Here the question is which of 12 crystals of four elements has a band gap of 0.87 eV, within 0.10 eV. To answer it, I calculate the band gap with PBE in SIESTA, one crystal at a time.

The following table lists the formation energy for every candidate, as known from earlier calculations.

\begin{tabular}{lrr}
\hline
candidate & structure & formation energy (eV/atom) \\
\hline
TaVCN & R3m & -0.92 \\
Co2NiRuSi8 & P2/m & -0.35 \\
Y2TaBiO7 & Imma & -2.86 \\
Ni3Pd3Si2Ge & P-6 & -0.56 \\
Ti2Ta2NbSi5 & R3m & -0.25 \\
Ca2FeSbO6 & P4/mmm & -2.02 \\
ZrHfSiO6 & P3m1 & -2.77 \\
Al5Sb2As2P & Cm & -0.37 \\
CrW2MoN4 & P-6m2 & -0.58 \\
Ca2Li2SbAs & P4mm & -0.67 \\
Sr4ZrHf3O12 & P4/m & -3.53 \\
CaZnW2O8 & P2 & -2.32 \\
\hline
\end{tabular}

I choose the next candidate using a trend from earlier results: in crystals of four elements, a higher formation energy mostly comes with a smaller band gap. I begin the search with CaZnW2O8 and obtain a band gap of 3.14 eV. That is too high, so I turn to a crystal with a higher formation energy: Al5Sb2As2P, whose formation energy is -0.37 eV/atom. It gives 1.03 eV. Since the value is too high, I choose a crystal with a higher formation energy, namely Ti2Ta2NbSi5 at -0.25 eV/atom. Its result is 0.00 eV. That is too low, so I turn to a crystal with a lower formation energy: Co2NiRuSi8, whose formation energy is -0.35 eV/atom. It gives 0.00 eV. Here the search comes to an end with no crystal found. Everything I have computed, read together with the rule I followed, points to a formation energy between -0.37 eV/atom and -0.35 eV/atom. None of the candidates I have left untried lies there. The closest value came from Al5Sb2As2P, with 1.03 eV.